## Finding the right formation energy among crystals of three elements

Among 11 crystals of three elements, is there one whose formation energy comes to -2.10 eV/atom, within 0.06 eV/atom? The formation energy of each candidate is worked out in turn, using PBE+U in VASP 6.6.1.

The candidates and their known values of mean atomic mass are these:

```json
[
  {"candidate": "GdReB4", "structure": "Pbam", "mean atomic mass (u)": 64.45},
  {"candidate": "Eu6Zn15Os8", "structure": "Fm-3m", "mean atomic mass (u)": 117.73},
  {"candidate": "EuAg2O2", "structure": "I4_1/amd", "mean atomic mass (u)": 79.94},
  {"candidate": "Eu2AlGe3", "structure": "Pnma", "mean atomic mass (u)": 91.47},
  {"candidate": "EuPt2S3", "structure": "P4_12_12", "mean atomic mass (u)": 106.38},
  {"candidate": "LiMn3O6", "structure": "Cm", "mean atomic mass (u)": 26.77},
  {"candidate": "Mn2SeO6", "structure": "P4_2/mnm", "mean atomic mass (u)": 31.65},
  {"candidate": "InCoF5", "structure": "Cmcm", "mean atomic mass (u)": 38.39},
  {"candidate": "VFeO3", "structure": "R-3", "mean atomic mass (u)": 30.96},
  {"candidate": "CrReO4", "structure": "C2/m", "mean atomic mass (u)": 50.37},
  {"candidate": "GdPt2Ge", "structure": "Pnma", "mean atomic mass (u)": 155.01}
]
```

For crystals of three elements, past results indicate that the mean atomic mass and the formation energy tend to rise together. A higher mean atomic mass therefore points to a higher formation energy, which informs the next choice.

1. For InCoF5, the first crystal calculated, the formation energy is -2.53 eV/atom.
2. Since the value is below the target, a crystal with a higher mean atomic mass comes next. CrReO4, whose mean atomic mass is 50.37 u, yields -2.14 eV/atom.

With that result, the search has found its crystal, after two runs.